**The ionisation energy across sheets that contain hafnium: a search for one value**

We search 10 sheets that contain hafnium for an ionisation energy of 6.00 eV, within 0.06 eV, calculating one candidate at a time with HSE03 in VASP 6.6.1. PBE supplies the relaxed structures on which these calculations rest. Previous calculations supply the band gap for all candidates, which the table shows.

| candidate | band gap (eV) |
|---|---|
| HfPtSe4 | 0.744 |
| HfSn2S6 | 1.635 |
| HfSeS | 1.226 |
| Hf2SeS3 | 1.510 |
| HfSe2 | 1.142 |
| Hf2TeSeS2 | 0.427 |
| HfS2 | 1.923 |
| HfO2 | 6.237 |
| HfSn3SeS7 | 1.279 |
| ZrHfTiS6 | 1.456 |

Earlier results for sheets that contain hafnium show that those with a larger band gap mostly have a higher ionisation energy. We use this to guide the choice.

First we calculate HfSn2S6, which gives an ionisation energy of 7.17 eV. Too high. A smaller band gap should help, so we try Hf2TeSeS2 (0.427 eV) and get 5.18 eV. A straight line through the last two results puts the target at a band gap of about 0.925 eV. Of the candidates left, HfPtSe4 comes nearest (0.744 eV), and it gives 5.61 eV. Since the value lies below the target, we move to a larger band gap and take ZrHfTiS6, at 1.456 eV. It yields 6.69 eV. Linear estimate: a band gap of about 1.001 eV. Among the remaining crystals, HfSe2 (1.142 eV) comes nearest, and its result is 5.99 eV. So this is the crystal we want. The search takes five runs in total.